The question is which of 13 crystals of two elements has a density of 9.6 g/cm³, within 0.4 g/cm³. The density is calculated for one candidate at a time with PET-OMAD-S in UPET 0.3.1.

Each candidate's mean atomic mass is known beforehand and shown below.

```
candidate           mean atomic mass (u)
AlP (wurtzite)                     28.98
RhSn (P2_13)                      110.81
Tl4Pt (Im-3m)                     202.52
Ti2Ir (I4/mcm)                     95.98
NbAl5 (R-3c)                       37.97
ZrAl (P4/mmm)                      59.10
WS2 (rutile)                       82.65
NbP (wurtzite)                     61.94
Al3Cu (P-3m1)                      36.12
MgTe (P6_3/mmc)                    75.95
GaAu3 (Cu3Au type)                165.16
TaB2 (P6/mmm)                      67.52
KAu5 (P6/mmm)                     170.66
```

Earlier results show that, for crystals of two elements, those with a higher mean atomic mass mostly have a higher density. The choice of candidates follows this.

For the first calculation I took ZrAl. The result is 5.2 g/cm³. That falls short, so the next candidate is RhSn, with a higher mean atomic mass of 110.81 u. Its result is 10.9 g/cm³. Drawing a straight line through the last two points, the target corresponds to a mean atomic mass near 99.02 u. The nearest remaining crystal is Ti2Ir (95.98 u), which gives 9.7 g/cm³. With this result the crystal counts as a match for 9.6 g/cm³, and no further candidates need to be checked.